In7As2P5 (R3m): setting the volume per atom by changing the biaxial strain in the (0001) plane

This search looks for the biaxial strain in the (0001) plane at which the volume per atom of In7As2P5 (R3m) comes to 27.13 Å³, within 0.02 Å³. Each run uses GFN1-xTB in tblite 0.8.0. Only the values 0, +0.5, +1 and +1.5 % can be sampled in the calculations.

At +1.5 %, the first run gives 27.44 Å³.

The value so far is too high. We know that stretching a crystal usually gives it more volume. The next run therefore used +0.5 %. It gave 27.13 Å³.

This meets the target of 27.13 Å³ within the tolerance. The search ends.